Ti2SnPb3O9 (P4/mmm): pressure required for a given lattice parameter c

For Ti2SnPb3O9 (P4/mmm), the pressure giving a lattice parameter c of 11.714 Å, to within 0.010 Å, was sought through a series of calculations with r2SCAN in VASP. Calculations could be carried out only at 0, 3, 6 and 12 GPa.

Starting at 0 GPa, the calculation returned 11.930 Å. 3 GPa was tried next and gave 11.869 Å. It had been chosen because the value was too high and because pressure usually shortens the lattice parameters. A straight line through the last two runs reached the target at about 10.6 GPa. The nearest available setting, 12 GPa, gave 11.710 Å. The target of 11.714 Å was thereby met within the tolerance, and the search ended after three runs.